Among 15 crystals of space group Cmmm, we look for one with a maximum zone-centre phonon frequency without LO shift of 168 cm⁻¹, within 20 cm⁻¹, calculating each candidate separately with PET-OMat-S in UPET 0.3.1.

For each candidate, the volume per atom is already available from earlier calculations.

| candidate | volume per atom (Å³) |
|---|---|
| TaNb2Ru9 | 14.8 |
| Al3CuRu2 | 13.4 |
| BaCd3O4 | 18.9 |
| Mn2Ni2N | 10.7 |
| Fe5Ni | 11.5 |
| GaIn3 | 25.3 |
| NbMoS4 | 19.5 |
| CrPt5 | 15.1 |
| Fe3Co2Ni | 11.4 |
| Hf3VO8 | 10.5 |
| Ge3SnSe4 | 24.0 |
| TaCrO4 | 11.3 |
| FeNi7 | 10.9 |
| Cu3Ru | 12.5 |
| ZrHf2WN4 | 11.4 |

For crystals of space group Cmmm, earlier results suggest that the volume per atom and the maximum zone-centre phonon frequency without LO shift tend to move in opposite directions. Candidates with a larger volume per atom are therefore expected to have a lower maximum zone-centre phonon frequency without LO shift.

1. We start with Al3CuRu2, which gives 381 cm⁻¹.
2. The result lies above the target. The next candidate therefore has a larger volume per atom: BaCd3O4, at 18.9 Å³, which gives 497 cm⁻¹.
3. The rule of thumb did not hold for BaCd3O4, whose result lies further from the target. The volume per atom alone does not decide the outcome, and the search continues. To bring the value down, the search moves to a larger volume per atom. With 24.0 Å³, Ge3SnSe4 is chosen, and it gives 164 cm⁻¹.

This crystal meets the target within the tolerance, which ends the search after three runs.